### Tuning the minimum optical phonon frequency of Al2Pt (I4/mmm) by biaxial strain in the (001) plane

The question considered here is the biaxial strain in the (001) plane at which Al2Pt (I4/mmm) attains a minimum optical phonon frequency of 169.1 cm⁻¹, with a tolerance of 2.0 cm⁻¹. Calculations with PBE, carried out in VASP, are used to answer it. Calculations are available only at -3, -2, -1 and 0 %.

The first run, at 0 %, gives 146.9 cm⁻¹.
A value that is too low at the very edge of the range leaves only one direction open. Accordingly, -2 % is tried next, with a result of 169.0 cm⁻¹.
This satisfies the tolerance. The search therefore ends, having required two runs in total.